### Searching among crystals of space group R3m for a given effective electron mass

We have 9 crystals of space group R3m and want one with an effective electron mass of 0.506 mₑ, allowing 0.020 mₑ. Calculations with PBE in VASP 6.6.1 are made for one candidate at a time.

Earlier calculations have already provided the band gap for all candidates. They are collected in the following table.

```
candidate   band gap (eV)
MgHgS2               0.73
K2TaNbO6             2.28
CsRbCl2O6            5.42
AlGa3In3P7           0.69
MgZn4Se5             1.28
AlGa3InN5            0.79
CaMg2HgS4            1.26
Mg2TeS               1.44
SrMgSO               2.27
```

Earlier results for crystals of space group R3m show that those with a larger band gap mostly have a larger effective electron mass. We use this to guide the choice.

Starting with AlGa3InN5, we obtain 0.132 mₑ. The value lies below the target. Moving to a larger band gap, we calculate SrMgSO, whose band gap is 2.27 eV, and get 0.298 mₑ. Too low, then, and so the next candidate should have a larger band gap. We take K2TaNbO6 (2.28 eV) and find 0.635 mₑ. With three runs completed, the search has found nothing, and it is worth seeing why it stops. The rule guiding the search, applied to the results so far, calls for a band gap between 2.27 eV and 2.28 eV when aiming at 0.506 mₑ. No untried candidate falls between those values. The closest we came was 0.635 mₑ, for K2TaNbO6.